The question here is which share of Nb replaced by Zr gives Nb3Al (Pm-3n) a lattice parameter a of 5.1962 Å, within 0.0030 Å, and we settled it with r2SCAN calculations in VASP. Calculations are available only at 0, 4.17, 8.33 and 16.67 %, so the answer is limited to these settings.

The search began at 0 %, where the value is 5.1799 Å. With the first run at an extreme setting giving too low a value, there was only one way to go, and 4.17 % was run next, giving 5.1946 Å. That is close enough to the target, 5.1962 Å, and the search stops here after two runs.